Question: at which biaxial strain in the (001) plane does Zr3HfO8 (I-42m) reach a mean nearest-neighbour distance of 2.059 Å, to within 0.001 Å? The answer comes from SevenNet-0 calculations run in SevenNet 0.13.0. The available runs cover -3.6, -2.4, -1.2 and 0 %, and nothing in between or beyond.

We start at 0 %, which gives 2.075 Å. The value so far is too high. Since stretching a crystal usually moves its atoms apart, the next setting to try is -2.4 %, which gives 2.059 Å. That result is within the tolerance, which ends the search.